Which of 8 crystals of space group Cmmm has a mean nearest-neighbour distance of 2.915 Å, to within 0.020 Å? We calculate the mean nearest-neighbour distance one candidate at a time with RPBE in SIESTA.

Each candidate's mean atomic mass is available in advance, as listed below.

```
candidate  mean atomic mass (u)
Co3Ru                      69.5
TiTaO4                     48.8
RhIrO4                     59.9
Ni3RuSi8                   41.8
TiNbO4                     34.1
TiVO4                      27.1
Co3Ir                      92.3
Ba2Cl2O                    72.3
```

For crystals of space group Cmmm, earlier results suggest that the mean atomic mass and the mean nearest-neighbour distance tend to rise together. That helps in choosing which candidate to try.

First we calculate TiVO4 and obtain 1.947 Å. We need a higher value, so we choose Ba2Cl2O with its higher mean atomic mass of 72.3 u. It gives 2.905 Å. This crystal meets the target of 2.915 Å, so the search stops after two runs.